At what strain along [010] under uniaxial stress does the mean nearest-neighbour distance of NbMnSi2 (P2_1) reach 2.4527 Å, within 0.0005 Å? We answer this with MACE-MPA-0 calculations in MACE. Pick from -0.8, 0, +0.8 and +1.6 %. Those are the only settings we can run.

The first run, at 0 %, gives 2.4464 Å. With the value too low, we look to what we know: stretching a crystal usually moves its atoms apart. This points to +0.8 %, which gives 2.4495 Å.

Draw a straight line through the last two results. It hits the target near +1.63 %. We run at +1.6 %, the closest setting we have, and get 2.4530 Å. This is close enough to the target of 2.4527 Å, and we stop after three runs.

The table below lists all of these runs, in the order they were made.

| strain (%) | mean nearest-neighbour distance (Å) |
|---|---|
| 0 | 2.4464 |
| 0.8 | 2.4495 |
| 1.6 | 2.4530 |